## Searching crystals of space group R-3m for a target density

Here the question is which of 11 crystals of space group R-3m gives a density of 11.5 g/cm³. A deviation of 0.3 g/cm³ is allowed. The density is calculated candidate by candidate, using PBE in VASP 6.6.1.

The mean atomic mass is already available for all candidates. The table gives it.

| candidate | mean atomic mass (u) |
|---|---|
| Zr2Hf3N5 | 78.80 |
| Sc2Hf2InN5 | 63.17 |
| Al4NiRu | 44.62 |
| B6As | 19.97 |
| Al7Ag | 37.09 |
| AlCd | 69.70 |
| NaLuSe2 | 88.98 |
| In2SbAs | 106.58 |
| Pd6GeBi | 115.02 |
| LiY3Cd2Pd2 | 88.91 |
| Ti2CO | 30.94 |

The choice is guided by earlier results. In crystals of space group R-3m, the mean atomic mass and the density mostly rise together. A higher mean atomic mass points to a higher density. In2SbAs is calculated first. The result is 6.7 g/cm³. The value falls short. So the search moves to a higher mean atomic mass. Next is Pd6GeBi, with 115.02 u. It yields 11.5 g/cm³. This is the crystal we were looking for.